# Search among crystals that contain tungsten for a target density

This section records a search among 11 crystals that contain tungsten for one with a density of 8.14 g/cm³, within 0.10 g/cm³. Each candidate was calculated in turn with PBE+D3(BJ) in VASP. Below, each candidate is listed with its known mean atomic mass.

| candidate | structure | mean atomic mass (u) |
|---|---|---|
| TaNbW2S8 | Pmm2 | 75 |
| W2Se3S | P2_1/m | 106 |
| PtWTeS3 | P3m1 | 100 |
| WMo2S6 | P3m1 | 63 |
| WMoTe2Se2 | Pm | 115 |
| Nb2W2TeSe7 | Cm | 103 |
| WMo3S8 | Imm2 | 61 |
| W3MoSe4S4 | P3m1 | 91 |
| TaW3Se8 | Pmm2 | 114 |
| Nb2W2TeSeS6 | Pm | 79 |
| W2Se3S | P-3m1 | 106 |

I relied on a trend seen in earlier results for crystals that contain tungsten: where the mean atomic mass is higher, the density is mostly higher as well.

My first calculation was for WMo3S8. The result is 5.82 g/cm³. Since the result is too low, the next candidate has a higher mean atomic mass. I chose PtWTeS3 (100 u), which gives 8.51 g/cm³. The linear estimate from the last two results is a mean atomic mass of about 95 u. Among the remaining crystals, W3MoSe4S4 with 91 u is nearest, and its result is 8.13 g/cm³. So this is the crystal that the search was meant to find, reached after three runs.